The goal is to find, among 9 single layers, a crystal whose electron affinity is 3.786 eV to within 0.040 eV. The electron affinity was computed with rSCAN in GPAW 26.7.0, candidate by candidate. Here is the band gap for each candidate, taken from earlier calculations:

\begin{tabular}{lr}
\hline
candidate & band gap (eV) \\
\hline
MoSe2 & 1.509 \\
AlBSb2 & 0.950 \\
CdCl2 & 4.637 \\
CaI2 & 4.364 \\
GaN & 2.485 \\
ZnCdBr4 & 4.000 \\
ZnCdCl4 & 4.809 \\
Bi2Se3 & 1.147 \\
GaS & 2.790 \\
\hline
\end{tabular}

Looking at earlier results for single layers, those with a larger band gap tend to have a smaller electron affinity. I used that to pick candidates.

The first candidate is Bi2Se3, and its electron affinity comes out at 5.092 eV. Too high. Moving to a larger band gap, the next candidate is CaI2 (4.364 eV), which gives 2.745 eV. From the last two results, a linear estimate gives a band gap of about 2.937 eV. Of the remaining crystals, GaS is nearest with 2.790 eV. Its result is 3.759 eV. It's within the tolerance, so this is the one. Total: three runs.